The aim is to identify, among 12 crystals that contain tantalum, a crystal with a density of states near the Fermi level of 0.320 states/eV per atom within 0.020 states/eV per atom, calculating the density of states near the Fermi level of one candidate after another with PBE in CP2K 2026.2. Values of the volume per atom from earlier calculations are available for all candidates and are shown below.

| candidate | structure | volume per atom (Å³) |
|---|---|---|
| Ta3SiC4 | P-43m | 13.160 |
| TaSi2 | fluorite | 18.510 |
| Ta3As5 | Pmmm | 17.258 |
| HfTaCN | P4/mmm | 11.359 |
| TaNbRe2 | P2/m | 16.233 |
| TaP | WC type | 15.868 |
| Ta3CN2 | R32 | 10.989 |
| Zr2TaVSi4 | Pmm2 | 16.546 |
| TaMo3 | Cmmm | 16.288 |
| TiTaW2 | Pmmm | 16.515 |
| TiTaSi2 | Pmmm | 15.214 |
| TaSi | Cmmm | 15.714 |

For crystals that contain tantalum, earlier calculations indicate that where the volume per atom is larger, the density of states near the Fermi level is mostly higher as well. This trend steers the search.

Starting with TaMo3, the calculation gives 0.473 states/eV per atom. That is too high, so a crystal with a smaller volume per atom is chosen next: TiTaSi2, whose volume per atom is 15.214 Å³. It gives 0.552 states/eV per atom. With TiTaSi2 the value went the wrong way, despite what the volume per atom suggested, so more than the volume per atom is at work here. Further candidates follow. As the result is too high, the search moves to a smaller volume per atom and takes Ta3SiC4 (13.160 Å³), which comes out at 0.540 states/eV per atom. The value is too high, which points to a smaller volume per atom. The next choice, HfTaCN at 11.359 Å³, yields 0.327 states/eV per atom. The value is close enough to the target of 0.320 states/eV per atom, so the search ends with this crystal.